This search covers 12 crystals that contain ruthenium. The aim is a density of states near the Fermi level of 0.484 states/eV per atom, with a tolerance of 0.030 states/eV per atom, and the density of states near the Fermi level is computed with optB88-vdW in VASP 6.6.1 for one candidate at a time. We did not relax the structures with the same method. They had been relaxed with PBE before these calculations.

The mean atomic mass is already known for each candidate and is listed in the table below.

| candidate | structure | mean atomic mass (u) |
|---|---|---|
| Sr2TiRuO6 | P4/mmm | 42 |
| RuWN2 | P6_3/mmc | 78 |
| LiLaRu2O6 | P4/mmm | 44 |
| La2AlRuO6 | C2/m | 50 |
| CoNiRuSi6 | P3m1 | 43 |
| IrRu | R-3m | 147 |
| IrRu | WC type | 147 |
| ZrRu3B2 | P6/mmm | 69 |
| TiTaCuRu | F-43m | 98 |
| IrRu | P4/mmm | 147 |
| MnCoRu2 | Imm2 | 79 |
| CoNi2Ru | F-43m | 69 |

Among crystals that contain ruthenium, a higher mean atomic mass has mostly gone together with a higher density of states near the Fermi level in earlier results. That trend helps decide which candidate to try next.

1. For the first candidate, TiTaCuRu, the result is 0.816 states/eV per atom.
2. Since the value is too high, we picked ZrRu3B2, which has a lower mean atomic mass of 69 u. The result is 0.836 states/eV per atom.
3. This is a step away from the target. ZrRu3B2 does not follow the rule of thumb, so the mean atomic mass cannot be the whole story. Since the value is too high, we picked Sr2TiRuO6, which has a lower mean atomic mass of 42 u. The result is 0.361 states/eV per atom.
4. A linear estimate from the two most recent results gives a mean atomic mass of about 49 u. The nearest remaining crystal is La2AlRuO6, with 50 u, and it gives 0.473 states/eV per atom.

This crystal meets the target within the tolerance, so no further candidates were needed after four runs.